# Biaxial strain in the (0001) plane required for a given minimum direct gap in AlGa2N3 (P3m1)

For AlGa2N3 (P3m1), the biaxial strain in the (0001) plane is varied until the minimum direct gap comes to 1.8 eV within 0.1 eV. Method: PBE, program: GPAW 26.7.0. Relaxation of the structures had been done with PBEsol in advance. Calculations can be carried out at 0, +1.5, +3 and +4.5 % and at no other settings.

The first run is made at 0 %. Result: 2.4 eV. The first run was made at an end of the available range and gave a value that was too high, so only settings on one side remain. +3 % was run next and gave 2.0 eV. The last two runs, joined by a straight line, put the target near +4.5 %. At +4.5 %, the nearest available setting, 1.7 eV is obtained. This is within the tolerance, and the search ends.